### Finding the right biaxial strain in the (001) plane for a chosen band gap in Ba2TiSnO6 (P4mm)

Calculations with PBEsol, run in GPAW, are used here to find the biaxial strain in the (001) plane that brings the band gap of Ba2TiSnO6 (P4mm) to 2.27 eV within 0.02 eV. Structural relaxation was done beforehand, with PBE. The search is confined to -2, -1, 0, +1 and +2 %, as these are the only settings at which runs can be made.

Starting at 0 %, the calculation gives 2.15 eV. With the value too low and no direction yet known, the next calculation goes to +1 %. It returns 2.04 eV. Going by a straight line through the last two runs, the target should be near −1.1 %. The nearest setting, −1 %, produces 2.27 eV. That meets the target within the tolerance, so no further runs are needed.